**Which biaxial strain in the (001) plane gives NbGe2 (I4/mmm) the wanted strain normal to the plane**

For NbGe2 (I4/mmm), the biaxial strain in the (001) plane is changed until the strain normal to the plane comes to 0.361 %, within 0.070 %. Method: r2SCAN+D3(BJ)-ATM+SOC. Program: the unnamed code. Runs are available only at -1.5, -0.75, +0.75 and +1.5 %.

The search starts at -1.5 %. The result is 0.679 %. The value is too high, and a crystal that is stretched in a plane usually gets thinner across it. So +0.75 % comes next. It gives -0.323 %.

By a straight line through the last two results, the target lies near -0.79 %. So the next run is at -0.75 %. It gives 0.328 %. That is close enough to 0.361 %. Search done after three runs.